## A search among crystals that contain phosphorus for a chosen effective hole mass

This search looks among 10 crystals that contain phosphorus for an effective hole mass of 2.1 mₑ within 0.1 mₑ. Candidates are taken one by one, and each is calculated with PBEsol in GPAW 26.7.0 with local orbitals. Before these calculations, all structures were relaxed with a different method, PBE.

For each candidate, the minimum direct gap is available from earlier calculations:

```
candidate,minimum direct gap (eV)
AlGa6As5P2 (Cm),0.685
Sc2BeP2Te (P-6m2),1.255
BeCdSi2P4 (I-4),1.417
Ga5SbP4 (Imm2),0.484
Sc2BeP2Se (P-6m2),1.248
Sc2BeP2S (P-6m2),1.050
AlGaInP3 (P3m1),0.949
Li3PO4 (Pmn2_1),5.852
AlGa5P6 (Cm),1.613
NbPO5 (P4/nmm),3.227
```

We can use a trend from earlier results for crystals that contain phosphorus: those with a larger minimum direct gap mostly show a larger effective hole mass.

We start with AlGa5P6, which gives 0.2 mₑ.

The result lies below the target, so we pick Li3PO4, whose minimum direct gap of 5.852 eV is larger. Its result is 3.2 mₑ.

This is too high, so we move to a crystal with a smaller minimum direct gap: NbPO5, with 3.227 eV. It gives 2.1 mₑ.

This crystal meets the target within the tolerance, and no further candidates need to be checked.